For TiAl (P4/mmm), find the strain along [100] under uniaxial stress that gives a volume per atom of 15.72 Å³, within 0.01 Å³. Method PBEsol, program GPAW. Settings other than -2, -1, 0, +1 and +2 % cannot be run.

Run 1, at +2 %, gives 15.93 Å³. So far the value is too high. It is known that stretching a crystal usually gives it more volume, so the next run uses +1 % and gives 15.87 Å³. The last step helped but fell short, so 0 % is next, giving 15.79 Å³. A straight line through the last two runs reaches the target near −0.9 %. The nearest available setting is −1 %, which gives 15.72 Å³. This is within tolerance, and the search ends after four runs.